## Tuning the maximum atomic spin moment of MnNiPdPt (Pmmm) by pressure

For MnNiPdPt (Pmmm) I look for the pressure that brings the maximum atomic spin moment to 3.596 μB within 0.008 μB. The runs are PBE calculations done in FLEUR MaX-R8.1. Calculations can be done at 0, 4, 8 and 16 GPa and at no other settings.

The first run, at 0 GPa, gives 3.645 μB. I began at an extreme setting, and the value came out too high. That leaves the settings on a single side, and of these I take 4 GPa next. The result is 3.600 μB. This is within the tolerance, so I stop here.